The task is to find, among 12 crystals of space group P4/nmm, a crystal with a heat capacity at 300 K of 25.33 J/(K·mol of atoms), within 0.09 J/(K·mol of atoms). The heat capacity at 300 K is computed for one candidate after another, using PBEsol in Quantum ESPRESSO 7.5.

For each candidate, the mean nearest-neighbour distance is known from earlier work. We list them here.

\begin{tabular}{lr}
\hline
candidate & mean nearest-neighbour distance (Å) \\
\hline
SrIF & 2.7849 \\
CsLiSe & 2.9507 \\
SrZnSbF & 2.6012 \\
TiSiSe & 2.5700 \\
NaLiS & 2.5630 \\
NaZnP & 2.6347 \\
KMgSb & 3.1311 \\
ZrSiO & 2.2294 \\
KNaTe & 3.2365 \\
NaLiSe & 2.6867 \\
BaZnAsF & 2.5943 \\
SrClF & 2.6661 \\
\hline
\end{tabular}

Earlier results give us a guide for crystals of space group P4/nmm. The mean nearest-neighbour distance and the heat capacity at 300 K mostly rise together in them. So a larger mean nearest-neighbour distance points to a higher heat capacity at 300 K.

First we take NaLiS. Its heat capacity at 300 K is 22.84 J/(K·mol of atoms).

That value is too low. A larger mean nearest-neighbour distance should help, so we try KMgSb (3.1311 Å). The result is 24.47 J/(K·mol of atoms).

This is too low. So we choose a crystal with a larger mean nearest-neighbour distance: KNaTe, with 3.2365 Å. It gives 25.33 J/(K·mol of atoms).

This is within the tolerance. So this crystal is the one we were looking for.